# Which of the crystals of space group C2/m has the desired density?

We search among 15 crystals of space group C2/m for one whose density equals 8.652 g/cm³ to within 0.500 g/cm³. Each candidate is calculated in turn, using PBE in CP2K. Below, the candidates are listed together with their mean atomic mass, which is already known.

```
candidate  mean atomic mass (u)
BaSnP2O8                   37.2
Ga4SiO8                    33.5
LaLuTl2S4                 106.4
HfV2C3                     52.7
NaAg4I5                   108.9
Sc5Al2As7                  57.4
Sr2ZrHfO6                  54.1
TaNbN2                     75.5
Ti5S8                      38.1
Y4AlN5                     45.3
Pt3Ge                     164.5
PdPt4                     177.3
Ni3Ag2Sn2                  89.9
Ge3Sn2Te5                 109.3
Sr2TaInO6                  56.7
```

Among crystals of space group C2/m, a higher mean atomic mass has mostly gone together with a higher density in earlier results, and the search uses this to decide which candidate to try. The first candidate is PdPt4, and its density comes out as 18.854 g/cm³. Being above the target, the result points toward a lower mean atomic mass, so we calculate TaNbN2 (75.5 u) and find 11.679 g/cm³. Since the value lies above the target, we turn to a crystal with a lower mean atomic mass, namely HfV2C3 with 52.7 u, and obtain 8.689 g/cm³. The target is met by HfV2C3, at 8.689 g/cm³. This took three runs.